The band gap of C (P6_3/mmc) is to be brought to 3.500 eV, within 0.020 eV, by varying the biaxial strain in the (0001) plane. Each run is an rSCAN calculation in GPAW. Only the settings -2, -1, 0, +1 and +2 % are available for runs.

First run: +1 %, giving 3.662 eV. The result exceeds the target. A second run, at 0 %, shows the direction and gives 3.586 eV. By a straight line through the last two points, the target lies at about −1.1 %. −1 % is nearest and gives 3.493 eV. The result is close enough to 3.500 eV, and the search is complete after three runs.

In order, the runs were as follows.

| strain (%) | band gap (eV) |
|---|---|
| 1 | 3.662 |
| 0 | 3.586 |
| −1 | 3.493 |